Strain along [0001] under uniaxial stress and the volume per atom of AlGa2As2P (P3m1)

Task: find the strain along [0001] under uniaxial stress at which AlGa2As2P (P3m1) has a volume per atom of 23.060 Å³ (tolerance 0.030 Å³). Method: PBE, in the unnamed code. Restriction: the setting is limited to -2.4, -1.2, 0, +1.2 and +2.4 %.

First result, at 0 %, is 22.684 Å³. Result so far: too low. Known relation: stretching a crystal usually gives it more volume. Next setting accordingly: +1.2 %. Value: 22.860 Å³. The last two runs, joined by a straight line, put the target near +2.6 %. Run at +2.4 %, the closest available: 23.042 Å³. This is close enough to the target, and the search ends here after three runs.